The aim is to find the strain along [110] under uniaxial stress at which CaF2 (fluorite) reaches a minimum direct gap of 7.457 eV, to within 0.004 eV. We use PBEsol calculations, run in Quantum ESPRESSO. We can only run the calculation at -2, -1, 0, +1 and +2 %.

The starting point is 0 %, with a result of 7.501 eV.
The value is too high. With a single run we cannot yet tell the direction, so the next run is at +1 %, which gives 7.459 eV.
This is close enough to the target of 7.457 eV, and the search ends after two runs.